## Choosing the strain along [100] under uniaxial stress that gives Ta2O5 (Pmm2) a wanted volume per atom

At which strain along [100] under uniaxial stress does the volume per atom of Ta2O5 (Pmm2) come to 12.706 Å³, within 0.008 Å³? This is answered with calculations in VASP 6.6.1, using PBE. The only settings that can be computed are -1.5, -1, -0.5 and 0 %.

The first setting tried is 0 %. The calculation gives 12.760 Å³. The last value was too high. It is known that stretching a crystal usually gives it more volume. We therefore try −0.5 %. With this setting the result is 12.707 Å³. The result falls inside the tolerance. The search is complete.